The aim here is to find the pressure at which the effective hole mass of Cs2O (R-3m) reaches 1.17 mₑ, within 0.06 mₑ. This is done with calculations using PBE in Elk 10.4.9. A separate method, r2SCAN, was used to relax the crystal structures before these calculations were made. Only a fixed set of settings is available for the runs, namely 0, 2, 4 and 6 GPa.

A first run is made at 0 GPa, and it gives 2.43 mₑ.

Since the first result was too high and it came from the setting at the very end of the range, the search had to move in the only direction left. This led to 2 GPa, which gave 1.61 mₑ.

The last two results suggest, using a straight line, that the target lies at about 3.1 GPa. The run at 4 GPa, the nearest available setting, gives 1.33 mₑ.

Following a straight line through the last two points, the target should be reached at about 5.1 GPa. At 6 GPa, the closest setting available, the result is 1.17 mₑ.

This is within the tolerance of the target, so the search ends here.